# Target strain normal to the plane of Si3N4 (P6_3/m): scan in biaxial strain in the (0001) plane

This section finds the biaxial strain in the (0001) plane giving Si3N4 (P6_3/m) a strain normal to the plane of -0.59 %, within 0.07 %, using PBEsol calculations in VASP 6.6.1. Runs exist for -1.6, -0.8, +0.8 and +1.6 % only. Other settings are not covered.

Run 1: +0.8 %, result -0.32 %.

+1.6 % is chosen next. The value so far is too high, and a crystal that is stretched in a plane usually gets thinner across it. The run with +1.6 % gives -0.62 %.

That lies within the tolerance, so no further runs are made.

An exact value of -0.59 % corresponds, by interpolation, to about +1.520 %.